We search 11 crystals of space group R-3m for a formation energy of -1.1952 eV/atom, within 0.0800 eV/atom, calculating one candidate at a time with PBEsol in VASP.

Earlier calculations give the mean nearest-neighbour distance for every candidate, as shown in the following table.

| candidate | mean nearest-neighbour distance (Å) |
|---|---|
| FePt | 2.66 |
| Hf2CN | 2.27 |
| Mn2GaCo4Si | 2.38 |
| NaMn4O8 | 1.95 |
| Ba3Mn2S8 | 2.32 |
| Ta2Nb3N5 | 2.18 |
| Si7C | 2.21 |
| K4VBiCl12 | 2.66 |
| Li2VMn3O8 | 1.93 |
| Ba2HN | 2.79 |
| LiAgSb2F12 | 1.95 |

The choice is guided by earlier results for crystals of space group R-3m, in which a larger mean nearest-neighbour distance mostly coincides with a higher formation energy.

Starting with FePt, the result is -0.0959 eV/atom. The value is too high, so we turn to Ba3Mn2S8, whose mean nearest-neighbour distance is smaller at 2.32 Å. Its result is -1.2094 eV/atom. With a result inside the tolerance, this is the crystal sought, found after two runs.